# Search for the strain along [001] under uniaxial stress at which BaZrO3 (cubic perovskite) reaches a given mean nearest-neighbour distance

Goal: a mean nearest-neighbour distance of 2.2823 Å for BaZrO3 (cubic perovskite), within 0.0009 Å, by varying the strain along [001] under uniaxial stress. All runs use optB88-vdW in CP2K. The available settings are -2, -1, 0, +1 and +2 %. Runs at other settings are not possible.

A first run at 0 % yields 2.2911 Å.
The current value is too high. Since stretching a crystal usually moves its atoms apart, the next run uses −2 %, which gives 2.2732 Å.
The last two runs give a linear estimate of about −1.0 %, so the next run is at −1 %, the nearest available setting. It gives 2.2821 Å.
This is within the tolerance, so the search ends.